Calculations with MACE-MPA-0 in MACE 0.3.16 were run on 13 crystals of four elements, one at a time, to find one whose longitudinal speed of sound reached 5.77 km/s within 0.20 km/s.

Earlier calculations had given the mean nearest-neighbour distance for every candidate. These values are listed below.

| candidate | structure | mean nearest-neighbour distance (Å) |
|---|---|---|
| BaLi2GeSe4 | I-42m | 2.5720 |
| KLaRu2O6 | P4/mmm | 2.1412 |
| TiNbMoSi6 | P2 | 2.5469 |
| Sc3GaIn2N6 | Cm | 2.0727 |
| LaYAl2O6 | R-3 | 2.0056 |
| In4CdAs4Se | R3m | 2.6677 |
| LaYAl2O6 | P4/mmm | 2.0360 |
| TiCo3Pt3Mo | P-4m2 | 2.6449 |
| Y4Pt4GeSn3 | P-43m | 2.8497 |
| Hf2TiCrN4 | P2/m | 2.1641 |
| Si2AsP3O14 | P1 | 1.5881 |
| KLaNb2O6 | P4/mmm | 2.1913 |
| Ca2AlRuO6 | Fm-3m | 2.0521 |

Earlier results for crystals of four elements showed that those with a larger mean nearest-neighbour distance mostly had a lower longitudinal speed of sound. This guided the choice of candidates. Started with TiCo3Pt3Mo, which gave 5.38 km/s. Result too low. Moved to a smaller mean nearest-neighbour distance with BaLi2GeSe4 (2.5720 Å): 3.57 km/s. The result for BaLi2GeSe4 moved away from the target, against the rule of thumb, so the mean nearest-neighbour distance was not all that counted. The search went on. Result too low. Moved to a smaller mean nearest-neighbour distance with Hf2TiCrN4 (2.1641 Å): 5.85 km/s. That matched the target of 5.77 km/s within the tolerance, and the search among crystals stopped here.